A density of 6.04 g/cm³, to within 0.10 g/cm³, is wanted from among 8 crystals of two elements. The density is worked out in VASP 6.6.1 with PBE+D3(BJ), one crystal at a time.

Below are the candidates and their already known mean atomic mass.

| candidate | structure | mean atomic mass (u) |
|---|---|---|
| CdS | rock salt | 72.2 |
| SiC | wurtzite | 20.0 |
| AlN | P6_3/mmc | 20.5 |
| VN2 | I4/mcm | 26.3 |
| LiCl | rock salt | 21.2 |
| LiBr | rock salt | 43.4 |
| LiY3 | Fm-3m | 68.4 |
| MgRh | CsCl type | 63.6 |

In earlier results for crystals of two elements, the density was mostly higher where the mean atomic mass was higher. This rule, limited to crystals of two elements, informs the selection.

LiBr is calculated first and gives 3.70 g/cm³. The result falls short. Choosing a higher mean atomic mass leads to CdS (72.2 u), which gives 5.99 g/cm³. This is the crystal that was looked for, so the search ends here.